Search for a specified elastic constant C12 among crystals with the rock-salt structure that contain sulfur

Calculations with r2SCAN in GPAW are used to search 11 crystals with the rock-salt structure that contain sulfur for an elastic constant C12 of 71.8 GPa, within 2.0 GPa. One candidate is calculated at a time.

Values of the volume per atom from earlier calculations are available for all candidates and are tabulated below.

| candidate | volume per atom (Å³) |
|---|---|
| HgS | 21.2 |
| MnS | 17.8 |
| ZnS | 16.2 |
| MgS | 17.6 |
| BaS | 33.4 |
| PtS | 15.8 |
| YS | 21.0 |
| ScS | 17.7 |
| LaS | 25.5 |
| SrS | 27.6 |
| PbS | 26.6 |

For crystals with the rock-salt structure that contain sulfur, earlier results indicate that the elastic constant C12 is mostly lower where the volume per atom is larger. This trend is used to select the next candidate.

A first calculation, for LaS, gives 25.9 GPa. To raise the result, the next crystal has a smaller volume per atom: ZnS, at 16.2 Å³. Its calculation gives 71.1 GPa. This is the crystal in question, and no further candidates are examined.